Tuning of the mean nearest-neighbour distance of SiC (P6_3mc) by biaxial strain in the (10-10) plane

The biaxial strain in the (10-10) plane at which the mean nearest-neighbour distance of SiC (P6_3mc) reaches 1.882 Å within 0.001 Å is sought. It is determined by PBE calculations with Quantum ESPRESSO. Runs are restricted to -1, 0, +1 and +2 %, and no other settings can be used.

At +2 %, a value of 1.901 Å is obtained. It is known that stretching a crystal usually moves its atoms apart. With the current value too high, 0 % was therefore chosen next, and 1.894 Å was obtained. Continuing in the same direction, a run at −1 % gives 1.882 Å. Since the target is reached within the tolerance, the search is complete.